### Finding the biaxial strain in the (001) plane that gives NaVO2 (R-3m) a chosen density

At which biaxial strain in the (001) plane does the density of NaVO2 (R-3m) come to 4.042 g/cm³, within 0.010 g/cm³? We determine this with SevenNet-l3i5+D3(BJ) in SevenNet 0.13.0. Only the settings -1.5, 0, +1.5 and +3 % are open to calculation.

The first run, at −1.5 %, gives 4.208 g/cm³. So far the result is too high, and stretching a crystal usually lowers its density. The search therefore continues with 0 % and obtains 4.124 g/cm³.

From a linear estimate through the last two runs, the target lies at about +1.5 %. The closest setting we can use is +1.5 %, which gives 4.046 g/cm³. The value falls within the tolerance, and the search concludes here.